Here I look among 13 crystals of space group Imm2 for one with a maximum zone-centre phonon frequency without LO shift of 444 cm⁻¹ within 10 cm⁻¹, calculating each candidate in turn with r2SCAN in VASP. I start from the volumes per atom found in earlier calculations, listed here for each candidate.

```
candidate,volume per atom (Å³)
P3N5,9.3
Si3Ge,20.7
Al2GaAsP2,21.2
GaIn2SbAs2,28.5
Al3AsPN,17.1
Ga3AsPN,17.7
In3AsPN,22.7
AlIn2SbP2,26.8
GaIn2SbP2,26.6
AlIn2P3,23.8
Si2Ge,20.9
Al5SbAs2P2,23.1
Ga3Sb2As,26.7
```

Among crystals of space group Imm2, a larger volume per atom has mostly gone with a lower maximum zone-centre phonon frequency without LO shift in earlier results, and this guides my choice.

1. First I calculate Al3AsPN: 535 cm⁻¹.
2. Too high. I move to a larger volume per atom and choose Ga3AsPN (17.7 Å³), which gives 472 cm⁻¹.
3. To bring the value down I need a larger volume per atom, so I calculate Si3Ge (20.7 Å³) and find 499 cm⁻¹.
4. The result for Si3Ge moved away from the target, against the rule of thumb. So the volume per atom is not all that counts, and I continue the search. To bring the value down I need a larger volume per atom, so I calculate In3AsPN (22.7 Å³) and find 409 cm⁻¹.
5. I draw a straight line through the last two results. It meets the target at a volume per atom near 21.9 Å³, so I take Al2GaAsP2, with 21.2 Å³, and get 440 cm⁻¹.

The result is within the tolerance, so this is the crystal I wanted.